Among 10 crystals of space group Cm, we look for one with a volume per atom of 27.6 Å³, to within 0.4 Å³. Candidates are calculated one after another with PBEsol in VASP 6.6.1. The mean atomic mass of each candidate is already known and is listed below.

| candidate | mean atomic mass (u) |
|---|---|
| ZrHfO4 | 56 |
| B3SbAsP | 43 |
| Al3Ga3InAs7 | 66 |
| Si4Ge2Pb3C5 | 67 |
| GaBSbN3 | 41 |
| TaNbW2As8 | 103 |
| BaSr3Sn2O8 | 55 |
| InSbTe2S | 105 |
| Al2In3As4P | 73 |
| Al4GaInP6 | 40 |

Among crystals of space group Cm, a higher mean atomic mass mostly goes with a larger volume per atom, as earlier results show. The search uses this to pick candidates. The calculation for B3SbAsP, the first candidate, gives 14.2 Å³. Too low, so we move to a higher mean atomic mass. For TaNbW2As8, with 103 u, the result is 17.2 Å³. Below the target: the next choice is InSbTe2S, with a higher mean atomic mass of 105 u, giving 27.8 Å³. This is the crystal sought. It was found after three runs.